The thickness of a film with (001) faces at which the electron affinity of LiCl (rock salt) reaches 1.151 eV, within 0.004 eV, is sought. It is determined by calculations with PBEsol in Quantum ESPRESSO 7.5. Calculations are available only at the settings 7.7, 10.3, 12.9 and 15.4 Å.

The initial run is carried out at 7.7 Å and gives 1.184 eV. At the outermost setting used in the first run, the value came out too high, which leaves only the settings on one side. Of these, 12.9 Å is taken next and gives 1.119 eV. As the target is enclosed by the runs at 7.7 Å and 12.9 Å, the intermediate setting 10.3 Å is chosen. It gives 1.151 eV. Agreement with the target within the tolerance is reached, and the search is closed, three runs having been made.

In the table below, each run is given in the order in which it was performed.

| thickness (Å) | electron affinity (eV) |
|---|---|
| 7.7 | 1.184 |
| 12.9 | 1.119 |
| 10.3 | 1.151 |